### The electron affinity of films that contain indium: a screening for a target value

Which of 12 films that contain indium has an electron affinity of 3.89 eV, within 0.03 eV? Calculations with r2SCAN in the unnamed code are run for one candidate at a time. Before these calculations, all structures had been relaxed with PBEsol. For each candidate, earlier calculations provide the band gap. They are summarised below.

```
candidate,crystal structure,film,band gap (eV)
GaIn2As3(11-20),P3m1,6.3 Å,0.602
In2Ag3BiO6(010),C2/m,10.2 Å,1.836
BeInN(001),Cmce,5.0 Å,0.990
In5Sb2P3(100),I-4m2,8.7 Å,0.933
ScZnInO4(11-20),R3m,6.8 Å,2.356
AlInSbP(11-20),R3m,8.4 Å,1.139
GaIn2Sb3(11-20),P3m1,9.0 Å,0.899
AlGaInAs3(110),C222_1,5.5 Å,0.197
InCuSe2(11-20),R3m,4.1 Å,1.532
In5Bi2P3(100),I-4m2,8.8 Å,0.393
In2TlP3(11-20),P3m1,4.2 Å,1.836
AlGaIn2Sb4(11-20),P3m1,11.2 Å,1.128
```

In films that contain indium, the electron affinity and the band gap have mostly varied in opposite directions in earlier results. The search relies on this tendency when choosing candidates. The search starts with In5Bi2P3(100), which gives 4.06 eV. Too high a value calls for a larger band gap. The candidate GaIn2As3(11-20), with 0.602 eV, is calculated next and gives 4.55 eV. The result for GaIn2As3(11-20) moved away from the target, against the rule of thumb. The band gap is therefore not all that counts. The search goes on. Since the result is too high, a candidate with a larger band gap is chosen. In2Ag3BiO6(010) has a band gap of 1.836 eV and gives 3.34 eV. Fitting a straight line through the last two results points to a band gap of about 1.275 eV. AlInSbP(11-20) is the closest candidate left, at 1.139 eV, and gives 4.01 eV. The target lies below this value. The next crystal should have a larger band gap, and InCuSe2(11-20), at 1.532 eV, is chosen. Its result is 3.88 eV. With this result the sought crystal is found. The search is complete.